A crystal with a chosen minimum direct gap among crystals of space group P2_1

Among 10 crystals of space group P2_1, we look for one with a minimum direct gap of 2.72 eV, within 0.20 eV. Each candidate is calculated in turn with r2SCAN in VASP 6.6.1.

Earlier calculations give the mean nearest-neighbour distance of each candidate:

\begin{tabular}{lr}
\hline
candidate & mean nearest-neighbour distance (Å) \\
\hline
VPb2Se2ClO8 & 1.905 \\
SiGe4Sn & 2.447 \\
AlGaInN3 & 1.943 \\
HfNbNO3 & 2.011 \\
SiGeN2O & 1.692 \\
SiO2 & 1.608 \\
Ge4SnC & 2.190 \\
ZnI2O6 & 1.847 \\
ZrGeO4 & 1.906 \\
SiCO4 & 1.413 \\
\hline
\end{tabular}

Among crystals of space group P2_1, a larger mean nearest-neighbour distance has mostly gone with a smaller minimum direct gap in earlier results, and the search uses this.

For SiGe4Sn, calculated first, the result is 0.24 eV.

The result is below the target. We turn to Ge4SnC, whose mean nearest-neighbour distance is smaller at 2.190 Å, and obtain 0.67 eV.

To raise the result, we choose VPb2Se2ClO8, whose mean nearest-neighbour distance of 1.905 Å is smaller. The calculation gives 1.63 eV.

A straight line through the last two results puts the target at a mean nearest-neighbour distance of about 1.581 Å. Of the remaining candidates, SiO2 comes nearest, with 1.608 Å, and it gives 6.32 eV.

Based on a straight line through the last two values, the target lies at a mean nearest-neighbour distance of approximately 1.836 Å. The closest candidate not yet calculated is ZnI2O6, at 1.847 Å, and its result is 3.71 eV.

No crystal meeting the condition was found in five runs. Taken together with the guiding rule, the results narrow the wanted mean nearest-neighbour distance to the interval between 1.847 Å and 1.905 Å. The untried candidates all lie outside it, so the search ends. The closest value obtained was 3.71 eV, for ZnI2O6.